To find the biaxial strain in the (001) plane that brings the volume per atom of Ta2OsMo (Heusler) to 16.667 Å³ (within 0.050 Å³), a series of PBEsol calculations was run in GPAW. Runs are available only at -1.5, 0, +1.5 and +3 %.

First, at 0 %: 15.959 Å³. So far the value is too low, and stretching a crystal usually gives it more volume. On that basis +1.5 % is next. Outcome: 16.294 Å³. The next setting comes from a straight line through the last two runs, which hits the target at roughly +3.2 %. Nearest available is +3 %, with 16.638 Å³. The result meets the target (16.667 Å³) within tolerance. Search complete.